### Selecting from crystals that contain hafnium by mean nearest-neighbour distance

Which of 10 crystals that contain hafnium has a mean nearest-neighbour distance of 2.40 Å, within 0.03 Å? The mean nearest-neighbour distance is calculated with MACE-MPA-0 in MACE, one candidate at a time. Known for all candidates is the mean atomic mass, listed here:

| candidate | mean atomic mass (u) |
|---|---|
| Ba3HfTi2O9 (Cmmm) | 55.35 |
| HfNbCN (P-6m2) | 74.35 |
| HfFeCoNi (Pmm2) | 87.99 |
| ZrHfWC (P-6m2) | 116.39 |
| HfMo3N4 (I4/mmm) | 65.30 |
| HfTi2NbO8 (Cmm2) | 41.26 |
| Hf2SiGeO8 (I-4m2) | 48.81 |
| HfVAlC (P-6m2) | 67.11 |
| SrHfS3 (cubic perovskite) | 72.46 |
| HfW2 (cubic Laves) | 182.06 |

Within crystals that contain hafnium, mean atomic mass and mean nearest-neighbour distance mostly rise together in earlier results, with a higher mean atomic mass giving a larger mean nearest-neighbour distance. This guides which candidate comes next.

The first candidate is HfNbCN, and its mean nearest-neighbour distance comes out as 2.16 Å. The value falls short, so the next candidate has a higher mean atomic mass: ZrHfWC (116.39 u), giving 2.41 Å. This crystal is the one that was looked for, so the search ends here.